Search among 8 crystals that contain phosphorus for a minimum direct gap of 0.90 eV, tolerance 0.20 eV. Each candidate run separately with HSE06@PBE in GPAW 26.7.0. Structures were relaxed beforehand with a different method, PBE.

Mean atomic mass for all candidates, known beforehand:

```
candidate          mean atomic mass (u)
RbPH2O4 (Fdd2)                    22.81
Al2GaAs2P (I-4m2)                 50.75
Al4SbAsP2 (Cm)                    45.82
In6AsP5 (C222)                    76.56
NbPO5 (P4/nmm)                    29.12
Al3Ga3AsP5 (P1)                   43.33
Al6Sb3AsP2 (Cm)                   55.34
Ca3PN (Pm-3m)                     33.04
```

For crystals that contain phosphorus, a higher mean atomic mass mostly goes with a smaller minimum direct gap. That is from earlier results. We use it to pick the next candidate.

First candidate: Al2GaAs2P. Minimum direct gap: 2.03 eV. The value is too high. With a higher mean atomic mass of 55.34 u, Al6Sb3AsP2 is next and gives 0.98 eV. The crystal we looked for is found. The search ends.